# Thickness of a film with (110) faces required for a given mean nearest-neighbour distance of Hf5CN4 (I4/m)

The question is which thickness of a film with (110) faces gives Hf5CN4 (I4/m) a mean nearest-neighbour distance of 2.156 Å, allowing 0.004 Å. It is settled by PET-OMAD-S calculations in UPET. The data cover the settings 5.1, 10.2, 15.3 and 20.4 Å and no others.

The search begins at 15.3 Å, with a result of 2.186 Å. The result exceeds the target. To find the direction, a second run follows at 20.4 Å and yields 2.199 Å.

The last step went the wrong way, so the next run is on the other side, at 10.2 Å. It gives 2.156 Å. That result meets the target of 2.156 Å within the tolerance, so no further runs are needed.